Selecting crystals of space group Immm that contain boron by their formation energy

We sought the crystal among 8 crystals of space group Immm that contain boron whose formation energy is -0.170 eV/atom, within 0.020 eV/atom. The formation energy was calculated for one candidate at a time with r2SCAN in VASP. Previous calculations give the mean nearest-neighbour distance of all candidates. They are summarised in the table that follows.

```
candidate	mean nearest-neighbour distance (Å)
LaCr2B6	1.986
Co2MoB4	1.927
MgAlB4	1.970
MgScB4	2.017
WB4	1.872
Sc2InB2N5	1.909
Hf4TiB5	2.362
Hf3BN2	2.298
```

In earlier results for crystals of space group Immm that contain boron, crystals whose mean nearest-neighbour distance is larger mostly have a lower formation energy. We rely on this trend when selecting candidates.

For the first candidate, LaCr2B6, the formation energy came out as -0.488 eV/atom. The value was too low. The next candidate, WB4, has a smaller mean nearest-neighbour distance of 1.872 Å, and it gave -0.117 eV/atom. Drawing a straight line through the last two results gives a mean nearest-neighbour distance of about 1.888 Å for the target. We chose Sc2InB2N5, at 1.909 Å, and obtained -0.152 eV/atom. It is therefore the crystal that was looked for. The search required three runs.